Which of 8 crystals of two elements has a density of 3.178 g/cm³, within 0.200 g/cm³? Candidates are calculated one at a time with PW91 in Quantum ESPRESSO.

Already available for every candidate is the mean atomic mass, listed here.

| candidate | structure | mean atomic mass (u) |
|---|---|---|
| SiC | P6_3mc | 20.0 |
| AlN | wurtzite | 20.5 |
| AgCl | rock salt | 71.7 |
| AuPt | WC type | 196.0 |
| NaI | rock salt | 74.9 |
| ScN | rock salt | 29.5 |
| BaC2 | P6/mmm | 53.8 |
| Li3In2 | R-3m | 50.1 |

Among crystals of two elements, a higher mean atomic mass has mostly gone with a higher density in earlier results, so the choice is made with that in mind. For AuPt, the first candidate, the calculated density is 19.451 g/cm³. Above target, so the next pick is ScN, whose mean atomic mass, 29.5 u, is lower. Result: 4.271 g/cm³. The result lies above the target, so the search moves to a lower mean atomic mass. SiC, at 20.0 u, gives 3.173 g/cm³. SiC meets the target with 3.173 g/cm³, after three runs.